### Crystals of space group Cmc2_1: selection by mean nearest-neighbour distance

This section searches 10 crystals of space group Cmc2_1 for a crystal with a mean nearest-neighbour distance of 1.98 Å, allowing a deviation of 0.03 Å. Calculations with PET-OMat-S in UPET 0.3.1 are carried out for one candidate after another.

Each candidate's mean atomic mass is known beforehand and appears in the following table.

| candidate | mean atomic mass (u) |
|---|---|
| BaNiF4 | 45 |
| La2Ti2O7 | 44 |
| K2S3 | 35 |
| Li2La2Si2Ge | 60 |
| Pd3PtSi4 | 78 |
| Cs2S3 | 72 |
| YAl2N3 | 31 |
| GeSnSe2 | 87 |
| Rb2S3 | 53 |
| AlB2N3 | 15 |

Earlier results for crystals of space group Cmc2_1 show that those with a higher mean atomic mass mostly have a larger mean nearest-neighbour distance. This guides the choice of candidates. The first calculation is made for Pd3PtSi4 and yields 2.45 Å. The value exceeds the target. The next choice is Rb2S3, which has a lower mean atomic mass of 53 u, and the calculation gives 2.59 Å. The calculation for Rb2S3 does not follow the expected trend and takes the result further from the target. This indicates that more than the mean atomic mass is involved, and the search carries on. Because the last result is too high, the search moves to a crystal with a lower mean atomic mass, namely AlB2N3 (15 u). The result is 1.62 Å. A straight line fitted to the previous two results reaches the target at a mean atomic mass of about 29 u. Of those not yet calculated, YAl2N3 (31 u) comes nearest and yields 1.96 Å. The search is complete: YAl2N3 gives 1.96 Å, close enough to 1.98 Å, after four runs.